Target: a volume per atom of 12.266 Å³ for MgSc2O4 (R3m), within 0.040 Å³. The setting to vary is the pressure. All runs use SevenNet-l3i5 in SevenNet. Only 0, 2.5, 5 and 10 GPa can be used. Other settings are not available for runs.

A first calculation at 5 GPa gives 12.079 Å³.

The value so far is too low. It is known that pressure lowers the volume per atom. The next setting is therefore 2.5 GPa. It gives 12.281 Å³.

The result meets the target of 12.266 Å³ within the tolerance. The search stops after two runs.